To find, among 14 crystals of space group Pmm2 that contain oxygen, the one with a density of 4.595 g/cm³, within 0.100 g/cm³, I calculated the candidates one by one using r2SCAN+rVV10 in the unnamed plane-wave code. I started from the known mean atomic mass of each candidate, listed in the table below.

```json
[
  {"candidate": "BaSrTi2O6", "mean atomic mass (u)": 41.67},
  {"candidate": "ZrTiPb2O6", "mean atomic mass (u)": 64.95},
  {"candidate": "TaSn2BiO6", "mean atomic mass (u)": 72.33},
  {"candidate": "SrZr2PbO6", "mean atomic mass (u)": 57.33},
  {"candidate": "BaZr2PbO6", "mean atomic mass (u)": 62.30},
  {"candidate": "HfTiPb2O6", "mean atomic mass (u)": 73.68},
  {"candidate": "SrCaTi2O6", "mean atomic mass (u)": 31.94},
  {"candidate": "MgGe4SnO6", "mean atomic mass (u)": 44.13},
  {"candidate": "MgGeSn4O6", "mean atomic mass (u)": 55.65},
  {"candidate": "MgGe3Sn2O6", "mean atomic mass (u)": 47.97},
  {"candidate": "Sr2TaBiO6", "mean atomic mass (u)": 66.12},
  {"candidate": "Re3WO12", "mean atomic mass (u)": 58.40},
  {"candidate": "CaZr2PbO6", "mean atomic mass (u)": 52.57},
  {"candidate": "NbPb2BiO6", "mean atomic mass (u)": 81.23}
]
```

Since earlier results for crystals of space group Pmm2 that contain oxygen show that a higher mean atomic mass mostly comes with a higher density, I let this guide the choice.

The search began with NbPb2BiO6, at 8.161 g/cm³. To bring the value down, the next candidate needed a lower mean atomic mass, so I took MgGe3Sn2O6 (47.97 u), which gave 5.204 g/cm³. The last two results, joined by a straight line, point to a mean atomic mass of about 41.12 u. Among the remaining crystals BaSrTi2O6 is closest, with 41.67 u, and it gave 5.626 g/cm³. The rule of thumb failed for BaSrTi2O6, whose result lay further from the target, so the mean atomic mass alone does not settle it. The search continued from that point. Being too high, the result pointed to a crystal with a lower mean atomic mass. That was SrCaTi2O6, at 31.94 u, with a result of 4.540 g/cm³. That matches 4.595 g/cm³, so this crystal is the one the search was after.